Finding a crystal with a given electronic permittivity among crystals that contain nitrogen

Calculations with r2SCAN+D3(BJ) in the unnamed plane-wave code were used to find, among 13 crystals that contain nitrogen, one whose electronic permittivity is 4.2, within 0.1. One candidate was calculated at a time.

Listed below is the band gap of each candidate, taken from earlier calculations.

```
candidate,structure,band gap (eV)
YScGaN3,P3m1,1.2
AlN,wurtzite,5.0
Ge3N4,I-43d,2.5
ScAlGa4N6,Cm,2.9
SiC3N4,Pm,1.8
Si3CN4,Pm,1.3
Sc3GaIn2N6,R3,2.0
Ca2SiGeN4,I-4,4.4
CuSeCN,P6_3mc,2.1
InAlN2,P3m1,1.4
Hf2GeN4,I-42d,2.1
Ge3N4,P6_3/m,2.7
AlGa2N3,Cm,3.1
```

For crystals that contain nitrogen, a larger band gap has been found in earlier results to go mostly with a lower electronic permittivity. The choice was guided by this.

A value of 6.3 was obtained for Sc3GaIn2N6, the first candidate.

To bring the result down, Ca2SiGeN4 was taken next, as its band gap of 4.4 eV is larger. It gave 4.9.

The result exceeded the target, and AlN, whose band gap was 5.0 eV, was chosen for its larger band gap. It gave 4.2.

The tolerance is met, so this is the crystal that was being looked for.